The strain along [001] under uniaxial stress required for the density of Pb2TeSe (P4mm) to reach 7.775 g/cm³, within a tolerance of 0.006 g/cm³, is located by a series of MACE-MPA-0 runs in MACE 0.3.16. The accessible settings were limited to -1, -0.5, 0, +0.5 and +1 %, and no intermediate values were considered.

The search is started at 0 %, where 7.731 g/cm³ is obtained. -0.5 % was tried next, because the value so far was too low and stretching a crystal usually lowers its density. It gave 7.758 g/cm³.

A linear estimate from the last two runs places the target near -0.81 %, so the closest available setting, -1 %, is used next and yields 7.786 g/cm³. No setting meets the tolerance. The neighbouring settings -1 % and -0.5 % give results either side of the target of 7.775 g/cm³, but neither lies close enough. The nearer is -1 %, with 7.786 g/cm³, and a straight line between the two results reaches 7.775 g/cm³ at about -0.80 %.